Target: a mean nearest-neighbour distance of 2.0826 Å for Ti2CN (R-3m), within 0.0030 Å. I vary the shear strain between [0001] and [11-20] and calculate with PBEsol, using the unnamed code. The available settings are 0, +2.25, +4.5 and +6.75 %, and nothing in between.

I start at 0 %. It gives 2.1224 Å.

Since the first run sat at an extreme setting and gave too high a value, only one direction is left to search. The next run used +4.5 %. It gave 2.0822 Å.

That meets the target of 2.0826 Å, and I end the search.